We search for the strain along [001] under uniaxial stress that brings the density of TaW2 (Fmmm) to 18.383 g/cm³, allowing 0.020 g/cm³, using EAM in LAMMPS. Only the settings -2.4, -1.2, 0, +1.2 and +2.4 % can be computed, and the search is restricted to them.

The search begins at -1.2 %, which gives 18.552 g/cm³. The current result is too high, and stretching a crystal usually lowers its density. The search accordingly continues with +1.2 % and obtains 18.370 g/cm³.

The result is close enough to 18.383 g/cm³, and no further runs are needed. Between the calculated points, 18.383 g/cm³ itself would fall at roughly +1.03 %.